At what share of Cd replaced by Be does the lattice parameter a of CdSe (wurtzite) reach 4.306 Å, to within 0.010 Å? In this example we answer that question with HSE06 calculations in VASP. We are limited to a fixed set of settings here, namely 0, 5.56, 12.5 and 25 %, so no other values can be chosen.

The first run, at 25 %, gives 4.155 Å.

As the first run was made at an end of the range and fell short, there is just one direction left to explore. Trying 5.56 % gives 4.305 Å.

That falls within the tolerance, and the search is complete.